The question addressed here is at which strain along [110] under uniaxial stress the volume per atom of SiSn3 (P-4m2) equals 31.18 Å³ to within 0.01 Å³. Calculations with r2SCAN in VASP 6.6.1 are used to answer it. The available runs are restricted to the settings -0.8, 0, +0.8 and +1.6 %.

Starting at 0 %, the calculation returns 31.09 Å³. It is known that stretching a crystal usually gives it more volume. With the present value too low, the appropriate next setting is +0.8 %, and it gives 31.18 Å³. This lies within the tolerance, and the search is complete after two runs.